Mean nearest-neighbour distance screening of crystals that contain titanium

Among 12 crystals that contain titanium, we look for one whose mean nearest-neighbour distance equals 1.980 Å within 0.030 Å. Quantum ESPRESSO 7.5 calculates the mean nearest-neighbour distance at the PBEsol level for one candidate at a time.

The following table gives the mean atomic mass of every candidate.

```json
[
  {"candidate": "MgTiPd2", "structure": "P4/mmm", "mean atomic mass (u)": 71},
  {"candidate": "CsLaTiNbO6", "structure": "F-43m", "mean atomic mass (u)": 51},
  {"candidate": "TiFeO3", "structure": "R3c", "mean atomic mass (u)": 30},
  {"candidate": "TiAl2Ru3", "structure": "P4/mmm", "mean atomic mass (u)": 68},
  {"candidate": "CaZrTiPbO6", "structure": "Pm", "mean atomic mass (u)": 48},
  {"candidate": "Ti3GeO8", "structure": "Cmmm", "mean atomic mass (u)": 29},
  {"candidate": "TiCrN2", "structure": "R-3m", "mean atomic mass (u)": 32},
  {"candidate": "TiTa5C6", "structure": "Cmmm", "mean atomic mass (u)": 85},
  {"candidate": "BaSr2Ti3O9", "structure": "P4/mmm", "mean atomic mass (u)": 40},
  {"candidate": "Ti2V3Ge3", "structure": "P6_3/mcm", "mean atomic mass (u)": 58},
  {"candidate": "TiAlInP3", "structure": "P3m1", "mean atomic mass (u)": 47},
  {"candidate": "ScTiO3", "structure": "R3c", "mean atomic mass (u)": 28}
]
```

Among crystals that contain titanium, those with a higher mean atomic mass mostly have a larger mean nearest-neighbour distance, according to earlier results. We use this to choose the next candidate. The search begins with MgTiPd2. Its mean nearest-neighbour distance comes out at 2.699 Å. Too high. The next choice is ScTiO3, with a lower mean atomic mass of 28 u, and it returns 1.999 Å. That result matches the target within the tolerance, and this crystal is the one the search looks for.